# Matching a target ionisation energy within films with (110) faces

Among 16 films with (110) faces, we look for an ionisation energy of 3.79 eV within 0.20 eV, running PBEsol calculations in Quantum ESPRESSO 7.5 for one candidate at a time. Earlier calculations give the band gap for each candidate, as the table lists.

\begin{tabular}{lrrr}
\hline
candidate & crystal structure & film & band gap (eV) \\
\hline
Na2Mg2SbAs(110) & Pmma & 6.7 Å & 0.640 \\
MgSiN2(110) & I-42d & 11.4 Å & 2.706 \\
GaN(110) & zinc blende & 6.4 Å & 1.663 \\
In3As2P(110) & C222\_1 & 17.1 Å & 0.813 \\
LiInSn(110) & half-Heusler & 4.7 Å & 0.286 \\
HfGeTe4(110) & Cmc2\_1 & 11.5 Å & 0.564 \\
Sc2Si2O7(110) & C2/m & 5.1 Å & 3.725 \\
AlP(110) & zinc blende & 9.7 Å & 0.906 \\
GaAgTe2(110) & I-42d & 6.7 Å & 0.781 \\
CdO(110) & zinc blende & 5.4 Å & 0.760 \\
Al2O3(110) & C2/m & 5.7 Å & 3.917 \\
KH(110) & rock salt & 7.9 Å & 2.528 \\
SnO2(110) & rutile & 13.5 Å & 0.849 \\
Zn2GeO4(110) & I-42d & 10.1 Å & 1.748 \\
Mg2ZnSnO4(110) & I4mm & 4.3 Å & 2.073 \\
NaBr(110) & rock salt & 12.6 Å & 3.645 \\
\hline
\end{tabular}

The choice follows a trend from earlier results for films with (110) faces: where the band gap is larger, the ionisation energy is mostly higher.

First we calculate Al2O3(110) and obtain 7.32 eV. The last value lies above the target, so the next candidate needs a smaller band gap. We choose HfGeTe4(110) (0.564 eV), which gives 4.77 eV. We are above the target and move to a smaller band gap: LiInSn(110), at 0.286 eV, yields 3.74 eV. With this result the crystal matches 3.79 eV, and the search stops after three runs.